To find a mean nearest-neighbour distance of 2.08 Å, within 0.02 Å, among 13 crystals of two elements, I ran MACE-MPA-0 calculations in MACE 0.3.16 for one candidate after another. Below, the candidates are listed with their mean atomic mass, known in advance.

| candidate | mean atomic mass (u) |
|---|---|
| Al7Cu (C2/m) | 32 |
| MnCo7 (Pmm2) | 58 |
| Cu3Sn (Pmmn) | 77 |
| Si3As4 (Fd-3m) | 55 |
| Ru2Ge3 (I4/mmm) | 84 |
| AlNi (P4/mmm) | 43 |
| TaW (Amm2) | 182 |
| Ag2O (antifluorite) | 77 |
| GdZn (CsCl type) | 111 |
| VAg3 (Cu3Au type) | 94 |
| LiHg3 (P6_3/mmc) | 152 |
| TaTe4 (P4/mcc) | 138 |
| Sc2O3 (R3m) | 28 |

Earlier results for crystals of two elements show that those with a higher mean atomic mass mostly also have a larger mean nearest-neighbour distance, and this is used to guide the choice of candidates.

The first candidate is AlNi, with a calculated mean nearest-neighbour distance of 2.50 Å.

Since the result is above the target, I chose a crystal with a lower mean atomic mass, namely Sc2O3 (28 u), which gave 2.07 Å.

This crystal is therefore the one that was sought.